Finding the biaxial strain in the (001) plane that gives ZnGeN2 (Pna2_1) a chosen minimum direct gap

For ZnGeN2 (Pna2_1), we look for the biaxial strain in the (001) plane that gives a minimum direct gap of 3.35 eV within 0.01 eV. The minimum direct gap is calculated with HSE06@PBE, using GPAW 26.7.0. All structures had first been relaxed with PBEsol. The properties were then calculated with another method. For this question, the set of allowed settings is fixed: -3, -1.5, 0, +1.5 and +3 %.

At 0 %, the first run gives 3.27 eV. The value is below the target. With only one run we cannot tell which way to move, so we try −1.5 %. The result is 3.33 eV. That was a step in the right direction, though not far enough. At −3 %, further on, the result is 3.35 eV. The value is close enough to the target of 3.35 eV, so no further run is needed.